For Si3Ge4Sn3 (Cm), the biaxial strain in the (100) plane that gives a volume per atom of 25.586 Å³, within 0.060 Å³, is sought with PBE calculations in VASP 6.6.1. Only the settings -1.6, -0.8, 0, +0.8 and +1.6 % are available for runs.

Run one: +1.6 %, with 26.806 Å³. Because stretching a crystal usually gives it more volume, a value that is too high points to 0 %. That setting gives 26.181 Å³. The last two runs, joined by a straight line, point to about -1.52 %. -1.6 % is the closest available and gives 25.561 Å³. This is within tolerance of the target, 25.586 Å³, and the search ends after three runs.